The question is which of 11 crystals of space group P4/mmm that contain ruthenium has a bulk modulus of 240.3 GPa, within 4.0 GPa. I calculated the bulk modulus one candidate at a time with SevenNet-0 in SevenNet.

The table below lists the mean nearest-neighbour distance of every candidate, as known from earlier calculations.

```
candidate   mean nearest-neighbour distance (Å)
Al2CoRu                                   2.526
Al2PdRu                                   2.603
TiNbAl2Ru4                                2.642
NiPt2Ru                                   2.701
BaRu2PbO6                                 2.170
Ta5RuW4                                   2.795
TaCo2Ru                                   2.618
Ba2TiRuO6                                 2.178
Sr2RuSnO6                                 2.179
Sr2RuPbO6                                 2.199
NiRuSi4                                   2.393
```

In earlier results for crystals of space group P4/mmm that contain ruthenium, the ones with a larger mean nearest-neighbour distance mostly had a higher bulk modulus, which is what I used here.

1. The first run, on NiRuSi4, gives 139.1 GPa.
2. To bring the value up, NiPt2Ru is chosen for its larger mean nearest-neighbour distance (2.701 Å). Result: 239.3 GPa.

That matches 240.3 GPa, so this is the crystal I was after, found in two runs.